The ionisation energy of films that contain tellurium compared with a target value

Sought: a crystal among 9 films that contain tellurium whose ionisation energy is 5.38 eV, within 0.03 eV. The ionisation energy is obtained with PBE+D3 in SIESTA 5.4.2, for one candidate at a time. Relaxation of the crystal structures had been carried out with PBEsol in advance. The following table lists the candidates together with their band gap, taken from earlier calculations.

| candidate | crystal structure | film | band gap (eV) |
|---|---|---|---|
| Zn2TeSe(11-20) | R3m | 8.3 Å | 2.117 |
| Hg5Te4S(100) | Imm2 | 4.5 Å | 1.730 |
| MgZn2Cd2Te5(010) | Imm2 | 6.7 Å | 1.795 |
| MgCdTeS(11-20) | P3m1 | 4.3 Å | 2.939 |
| Cd5Te4S(11-20) | R3m | 9.0 Å | 1.635 |
| CdTe(10-10) | P3_121 | 17.0 Å | 0.796 |
| ZnHgTeSe(11-20) | P3m1 | 4.3 Å | 2.363 |
| Hg2TeSe(11-20) | R3m | 6.7 Å | 1.139 |
| Zn5Te4Se(100) | Imm2 | 4.2 Å | 2.863 |

Among films that contain tellurium, a larger band gap has mostly been found together with a higher ionisation energy in earlier results, and the selection was guided accordingly.

First, Cd5Te4S(11-20) is calculated, giving an ionisation energy of 5.30 eV.

Since the value is too low, a candidate with a larger band gap is chosen. MgZn2Cd2Te5(010) (1.795 eV) gives 5.05 eV.

The result for MgZn2Cd2Te5(010) has moved away from the target, against the rule of thumb, so the band gap is not all that counts. The search is continued. With the result too low, ZnHgTeSe(11-20) is taken next, as its band gap of 2.363 eV is larger. It gives 5.64 eV.

The straight line through the two latest results indicates a band gap of about 2.113 eV. Among those left, Zn2TeSe(11-20), at 2.117 eV, is nearest. It yields 5.35 eV.

The target 5.38 eV is thereby met, so this crystal was taken as the one looked for.